For 10 crystals of space group I4/mmm, the maximum atomic spin moment is calculated successively with PBE+U in VASP until one is found with a value of 7.0 μB, within 0.2 μB.

For each candidate the volume per atom is known from prior calculations, as set out below.

```
candidate    volume per atom (Å³)
CaNb2Ni2O7                  12.59
GdAl4Ga4Cu4                 15.71
GdMn4In8                    20.87
Ca4V3RuO12                  11.51
Sr3V2O5F2                   14.07
Eu2Ru5Ge9                   17.08
Cs3Ni2F7                    17.57
CsRb2Fe2F7                  17.50
RbK2CoF6                    18.82
Ba2NbMnO6                   13.89
```

Earlier results for crystals of space group I4/mmm show that those with a larger volume per atom mostly have a larger maximum atomic spin moment, and this tendency guides the choice of candidates.

The first candidate is RbK2CoF6, and its maximum atomic spin moment comes out at 3.3 μB. Because this value is below the target, the next calculation concerns GdMn4In8, whose volume per atom is larger, at 20.87 Å³. It returns 7.0 μB. With 7.0 μB, GdMn4In8 satisfies the target of 7.0 μB, after two runs.